**Search among crystals that contain yttrium for a given formation energy**

Among 12 crystals that contain yttrium, we look for one with a formation energy of -1.41 eV/atom, to within 0.10 eV/atom. Candidates are calculated one after another with PBEsol in VASP 6.6.1. The following table lists the mean nearest-neighbour distance of each candidate, known from earlier calculations.

| candidate | mean nearest-neighbour distance (Å) |
|---|---|
| Y3Si2F (P-4m2) | 2.5934 |
| La5YO9 (P3m1) | 2.3764 |
| YAlIn2N4 (Cmmm) | 2.1978 |
| Y4TaNb2SbO16 (C2) | 1.9668 |
| YGaPb (half-Heusler) | 2.9549 |
| YSc3O6 (R3) | 2.0955 |
| YIn3O6 (Pm) | 2.1744 |
| YCdPb (half-Heusler) | 3.0058 |
| YScP2 (P4/mmm) | 2.7186 |
| SrYPd4C4 (F222) | 2.1625 |
| Y4S3O3 (P2/m) | 2.3927 |
| LaYTa2O8 (P2) | 1.9924 |

Among crystals that contain yttrium, a larger mean nearest-neighbour distance has mostly gone with a higher formation energy in earlier results. The search uses this as a guide.

First candidate: La5YO9, with -3.53 eV/atom. Too low. Next is a crystal with a larger mean nearest-neighbour distance, namely YGaPb (2.9549 Å), which gives -0.22 eV/atom. A straight line through the last two results puts the target at a mean nearest-neighbour distance of about 2.7469 Å. Of the remaining candidates, YScP2 comes nearest (2.7186 Å). It gives -1.56 eV/atom. The search ends without a match. From the results so far and the rule that guided the search, the wanted crystal should have a mean nearest-neighbour distance between 2.7186 Å and 2.9549 Å, but none of the untried candidates falls in that interval. The closest result was that of YScP2, at -1.56 eV/atom.